### Crystals that contain bromine: search for a given band gap

To find which of 8 crystals that contain bromine reaches a band gap of 4.12 eV within 0.10 eV, we ran LDA calculations in GPAW 26.7.0, one candidate at a time. Each candidate's formation energy had been calculated earlier. These values are given below.

```
candidate   structure  formation energy (eV/atom)
Na4BrCl3         Pmmm                       -1.80
TaCu2BrN2       P-6m2                       -0.36
Mg2SbBr           R3m                       -0.66
RbBr        CsCl type                       -2.00
Ga4As2BrCl         Pm                       -0.32
NbCu2BrN2       P-6m2                       -0.38
CsPbI2Br         Pmmm                       -1.36
MoPBr          P6_3mc                       -0.44
```

Among crystals that contain bromine, a higher formation energy had mostly gone with a smaller band gap in earlier results, and we chose candidates accordingly. For Na4BrCl3, the first candidate, the result was 3.34 eV. Since the result was too low, we chose RbBr, with a lower formation energy (-2.00 eV/atom). Its result was 4.10 eV. This crystal met 4.12 eV, which ended the search after two runs.